**Search among crystals of space group Cmm2 by density of states near the Fermi level**

Which of 11 crystals of space group Cmm2 has a density of states near the Fermi level of 0.582 states/eV per atom, within 0.020 states/eV per atom, is determined by calculating the density of states near the Fermi level for one candidate at a time with PBEsol in GPAW. The crystal structures had been relaxed beforehand with r2SCAN.

The mean atomic mass is already known for each candidate and is listed below.

\begin{tabular}{lr}
\hline
candidate & mean atomic mass (u) \\
\hline
Cu3AsSe2S2 & 61.0 \\
Hf3Ge2PbC2 & 114.0 \\
Si5GeC2 & 29.6 \\
Ta3Ge2PbC2 & 114.9 \\
Si5GePb2 & 78.4 \\
TiTaNbMo3 & 101.6 \\
Mo3Ge2PbC2 & 83.0 \\
Si3Ge2PbC2 & 57.6 \\
Zr3Ge2PbC2 & 81.3 \\
Si5Sn2Pb & 73.1 \\
Zr3TaGe2C2 & 78.0 \\
\hline
\end{tabular}

Among crystals of space group Cmm2, a higher mean atomic mass has mostly gone with a higher density of states near the Fermi level in earlier results. The choice of candidate is guided by this.

The first candidate is Zr3TaGe2C2, with a calculated density of states near the Fermi level of 0.539 states/eV per atom.

With the result too low, Zr3Ge2PbC2 is calculated next, as its mean atomic mass of 81.3 u is higher. The value obtained is 0.575 states/eV per atom.

This result is close enough to 0.582 states/eV per atom, and the crystal is taken as the one sought. In total, two runs were made.